## A search over crystals that contain zinc for a chosen shear modulus

Our goal is a crystal with a shear modulus of 22.32 GPa, within 0.50 GPa, among 11 crystals that contain zinc. With SevenNet-l3i5 in SevenNet, we calculate one candidate at a time until we find one. Earlier calculations already give the formation energy for each candidate, as listed in the following table.

```
candidate           formation energy (eV/atom)
Mn4ZnCdS8 (F-43m)                        −0.58
Sc2Zn4CoPb4 (Pmm2)                       −0.11
Zn3Cd2Se2S3 (R3m)                        −0.70
Zn3CdO4 (Cm)                             −1.31
Zn3HgTe3S (Pmm2)                         −0.42
Mg3Zn2Se2S3 (R3m)                        −1.13
Li4NbZn3O8 (R-3m)                        −1.80
Sc2ZnAl (P4/mmm)                         −0.45
ZnCdSi2As4 (I-4)                         −0.16
MgZnCdCuO4 (Pm)                          −1.31
MgZnF4 (Cmmm)                            −2.96
```

The choice of candidates is guided by earlier results for crystals that contain zinc, in which a higher formation energy mostly comes with a lower shear modulus.

The calculation for Sc2ZnAl, our first candidate, yields 24.92 GPa.

Because the value is above the target, we look for a higher formation energy and take ZnCdSi2As4 (−0.16 eV/atom). Its result is 22.02 GPa.

This matches the target of 22.32 GPa, so the search stops after two runs.